Finding a match for a specified elastic constant C11 among crystals of the CsCl type that contain gold

The goal was to identify which of 9 crystals of the CsCl type that contain gold has an elastic constant C11 of 123 GPa to within 2 GPa. For this purpose, the elastic constant C11 was calculated with MACE-MPA-0 in MACE, one candidate after another. The following table gives, for each candidate, the volume per atom known from earlier calculations.

```
candidate	volume per atom (Å³)
HfAu	19.733
InAu	21.189
ZnAu	16.157
TiAu	17.485
MnAu	16.644
YAu	23.501
LiAu	15.385
MgAu	17.993
LuAu	22.024
```

Since earlier results for crystals of the CsCl type that contain gold show that a higher elastic constant C11 is mostly found where the volume per atom is larger, the search was directed accordingly. The initial calculation, for MnAu, gives 119 GPa. The value falls short of the target, and we therefore selected TiAu, whose volume per atom of 17.485 Å³ is larger. Its calculation gives 123 GPa. Its value matches the target of 123 GPa within the tolerance, so this is the crystal that was sought.